The target is a volume per atom of 10.16 Å³ for Ni6Si2B (P-62m), with a tolerance of 0.01 Å³. The biaxial strain in the (10-10) plane is varied between runs, each calculated with PBEsol in GPAW. At settings other than -0.8, 0, +0.8 and +1.6 %, no runs could be done.

The calculation at 0 % serves as a starting point and gives 10.00 Å³. It is known that stretching a crystal usually gives it more volume. With the current value too low, the search therefore moves to +0.8 %, where the result is 10.08 Å³. A straight line fitted through the two latest points meets the target near +1.60 %. The closest setting available, +1.6 %, yields 10.16 Å³. Since this value satisfies the tolerance, the search terminates after three runs.